Which of 8 crystals of space group P4/mmm has a volume per atom of 12.81 Å³, within 0.30 Å³? We calculate the volume per atom one candidate at a time with PBEsol in VASP 6.6.1.

Below is the mean atomic mass for all candidates, known before the search starts.

| candidate | mean atomic mass (u) |
|---|---|
| FeNi6Sb | 66.22 |
| Zr2CO | 52.61 |
| KAlSn2O6 | 39.95 |
| BaZrGa6 | 80.86 |
| NbW3 | 161.11 |
| La2PS | 85.21 |
| InHgO | 110.47 |
| Al2CuRh3 | 71.04 |

Earlier results for crystals of space group P4/mmm show that those with a higher mean atomic mass mostly have a larger volume per atom, which helps choose where to look next. Our first calculation is for La2PS and gives 25.55 Å³. Being too high, this points towards a lower mean atomic mass. The candidate KAlSn2O6, with a mean atomic mass of 39.95 u, gives 12.74 Å³. This crystal meets the requirement, which finishes the search after two runs.